Among 12 crystals that contain beryllium, we looked for a density of 4.430 g/cm³, within 0.100 g/cm³. The density was computed with PBE in VASP 6.6.1 for one candidate at a time. For each candidate, the table gives the known mean atomic mass.

| candidate | mean atomic mass (u) |
|---|---|
| ZnBe2Te2Se (I4/mmm) | 69.6 |
| Be5Sn (P-6m2) | 27.3 |
| Be2Se (F-43m) | 32.3 |
| Zn5Be2CdHg4Te12 (P1) | 116.3 |
| Mg2BeSeO2 (P-4m2) | 28.1 |
| BeBi2 (P6/mmm) | 142.3 |
| Be3CuTe (Pm-3m) | 43.6 |
| BeCd2S3 (P6mm) | 55.0 |
| Be3S5 (Cmmm) | 23.4 |
| BeSn2S3 (Cmmm) | 57.1 |
| Be3Te2Se (F222) | 60.2 |
| Be3Br (Cm) | 26.7 |

We guided the choice by a trend seen in earlier results for crystals that contain beryllium. Those with a higher mean atomic mass mostly show a higher density.

BeBi2 was calculated first. It gives 8.563 g/cm³. The result exceeds the target. BeSn2S3, with its lower mean atomic mass of 57.1 u, gives 4.258 g/cm³. A linear estimate places the target near a mean atomic mass of 60.5 u. The closest remaining candidate is Be3Te2Se, with 60.2 u, which gives 4.369 g/cm³. This crystal meets the target of 4.430 g/cm³, and the search ends.